## Search over pressure for the lattice parameter c of ScGaIn2N4 (Cm)

Target for ScGaIn2N4 (Cm): lattice parameter c of 5.8981 Å, tolerance 0.0050 Å. The setting varied is pressure. Calculations use revTPSS in VASP. We can compute at 0, 2.5, 5 and 7.5 GPa, and at no setting in between.

First run at 5 GPa gives 5.9300 Å.

As pressure usually shortens the lattice parameters, a value that is too high calls for a step toward 7.5 GPa. That run gives 5.9010 Å. This is within tolerance of the target, so the search ends.